A search among crystals of space group Pmmm that contain platinum for a chosen maximum atomic spin moment

I searched 16 crystals of space group Pmmm that contain platinum for a maximum atomic spin moment of 3.028 μB, allowing 0.080 μB. The calculations were made with PBEsol in GPAW, one candidate after another. From earlier calculations, the density of states near the Fermi level of every candidate is already known. The values are as follows.

```
candidate,DOS within 0.2 eV of the Fermi level (states/eV per atom)
Fe2Ni2CuPt3,0.9
FeNiPt2,1.1
CoAgPtRu,1.5
MnCoNiPt,1.1
CoNiPt2,1.2
Fe2NiPt,0.6
AlFePtRh,0.8
FeCo2Pt,1.0
CoCu2Pt,1.1
NiPtRhRu,1.7
Co2NiPt,1.1
CoPdPtRu,1.5
CoNiPdPt,1.4
AlCo2Pt,1.2
MnFe2Ni2Pt3,0.9
Fe3Pd4Pt,0.8
```

Among crystals of space group Pmmm that contain platinum, a higher density of states near the Fermi level has mostly gone together with a smaller maximum atomic spin moment in earlier results, and this guided the search. The search began with CoNiPdPt, which gave 1.884 μB. This value is too low. A lower density of states near the Fermi level was called for, so I chose Fe2Ni2CuPt3, at 0.9 states/eV per atom, which gave 2.995 μB. This is the crystal sought. The search took two runs in total.